The question here is which of 10 crystals of space group P-4m2 that contain sulfur has a band gap of 4.098 eV, to within 0.100 eV. I calculated the band gap of the candidates one after another with HSE06, using VASP. All calculations start from structures that I relaxed previously with PBEsol. I list below the mean atomic mass of each candidate, which is known in advance.

```json
[
  {"candidate": "MgZnS2", "mean atomic mass (u)": 38.45},
  {"candidate": "Zr2SiGeS2", "mean atomic mass (u)": 57.88},
  {"candidate": "ZnBeS2", "mean atomic mass (u)": 34.63},
  {"candidate": "Mg2TeS", "mean atomic mass (u)": 52.07},
  {"candidate": "Cd4TeSeS2", "mean atomic mass (u)": 90.04},
  {"candidate": "ZnHgS2", "mean atomic mass (u)": 82.52},
  {"candidate": "MgMn3S4", "mean atomic mass (u)": 39.67},
  {"candidate": "HgPbS2", "mean atomic mass (u)": 117.98},
  {"candidate": "Pb2SeS", "mean atomic mass (u)": 131.36},
  {"candidate": "Mg2SeS", "mean atomic mass (u)": 39.91}
]
```

I chose candidates using a trend seen in earlier results for crystals of space group P-4m2 that contain sulfur: those with a higher mean atomic mass mostly have a smaller band gap.

1. I began with MgMn3S4 and found a band gap of 3.275 eV.
2. With the result too low, I selected ZnBeS2, which has a lower mean atomic mass of 34.63 u. It yielded 4.080 eV.

The crystal thus meets the criterion, and the search was complete after two runs.